Which of 12 crystals that contain cobalt has a formation energy of -0.294 eV/atom, within 0.020 eV/atom? We answer this one candidate at a time. Each calculation uses PBEsol in VASP. Each candidate's mean nearest-neighbour distance was calculated before. The values are listed here.

\begin{tabular}{lr}
\hline
candidate & mean nearest-neighbour distance (Å) \\
\hline
Co3S4 (Fd-3m) & 2.129 \\
V2Ga2Fe3Co (R3m) & 2.437 \\
Co2Ni (P4/nmm) & 2.443 \\
Fe2CoNi2 (R-3m) & 2.461 \\
Mn2GaCo4Si (P4/mmm) & 2.407 \\
CoNi7 (Fm-3m) & 2.448 \\
Co2C (Pnnm) & 1.878 \\
V3Fe3Co2 (P-4m2) & 2.431 \\
KLaCo2O6 (P4/mmm) & 2.033 \\
CoCuAg2 (P4/mmm) & 2.689 \\
Al2CoCu (P2\_1) & 2.395 \\
FeCoNi (Amm2) & 2.450 \\
\hline
\end{tabular}

Among crystals that contain cobalt, a larger mean nearest-neighbour distance mostly goes with a higher formation energy. Earlier results show this. We use it to pick the next candidate.

The search begins with V3Fe3Co2. It gives -0.093 eV/atom.

The result lies above the target. So we move to a smaller mean nearest-neighbour distance. Al2CoCu, with 2.395 Å, gives -0.391 eV/atom.

The value falls short of the target. We pick a larger mean nearest-neighbour distance. Mn2GaCo4Si has 2.407 Å and yields -0.384 eV/atom.

Conclusion: the search finds no crystal. The target is -0.294 eV/atom. By the results and the search rule, this requires a mean nearest-neighbour distance between 2.407 Å and 2.431 Å. No untried candidate has a mean nearest-neighbour distance in that range. Mn2GaCo4Si came closest, with -0.384 eV/atom.